Calculations with PBE0@PBE in GPAW locate the biaxial strain in the (010) plane at which the minimum direct gap of Hf2GeSnO8 (Cmmm) comes to 4.41 eV, accepting a deviation of 0.03 eV. The calculations start from structures relaxed with r2SCAN. We compute this quantity only at -1.5, -0.75, 0, +0.75 and +1.5 %.

We start at 0 % and obtain 4.56 eV.

This lies above the target, and one point cannot show how the value changes, so a second run follows at +0.75 %. It gives 4.42 eV.

This run satisfies the tolerance and completes the search.